For TaW3 (Ama2), which strain along [001] under uniaxial stress gives a density of 17.97 g/cm³ within 0.01 g/cm³? Calculations with PBE in VASP answer this. The run grid is fixed at 0, +0.75, +1.5 and +2.25 %. Points between these settings cannot be run.

First run, at +2.25 %: 17.90 g/cm³. The value so far is too low. Since stretching a crystal usually lowers its density, the next setting is +1.5 %. It gives 17.94 g/cm³. The last two points, joined by a straight line, hit the target near +0.94 %. Next run: +0.75 %. Result: 17.97 g/cm³. The result is close enough to 17.97 g/cm³. The search ends here, after three runs.